### Dependence of the volume per atom of CdGeP2 (I-42d) on biaxial strain in the (110) plane

Calculations with HSE06 in VASP 6.6.1 are used to identify the biaxial strain in the (110) plane that brings the volume per atom of CdGeP2 (I-42d) to 22.48 Å³, within 0.04 Å³. Only the settings 0, +0.8, +1.6 and +2.4 % are accessible to calculation.

An initial calculation at +1.6 % yields 22.97 Å³. The result so far is too high. The relation that stretching a crystal usually gives it more volume determines the side on which the search continues, and the calculation at +0.8 % yields 22.72 Å³.

According to a linear estimate from the last two runs, the target lies at about +0.03 %. The calculation is carried out at 0 %, the nearest available setting, and produces 22.48 Å³. The target is thereby reached within the tolerance, and the search closes after three runs.